To answer at which biaxial strain in the (001) plane the volume per atom of TiO2 (Pbcn) reaches 9.88 Å³ within 0.01 Å³, runs with Buckingham in LAMMPS are carried out. Within this work, runs are possible at -1.5, -1, -0.5 and 0 % and at no other settings.

At -1.5 %, the first run yields 9.82 Å³.

It is known that stretching a crystal usually gives it more volume. With the present value too low, the next run therefore uses -1 %, which yields 9.88 Å³.

Since this result is close enough to the target of 9.88 Å³, the search ends.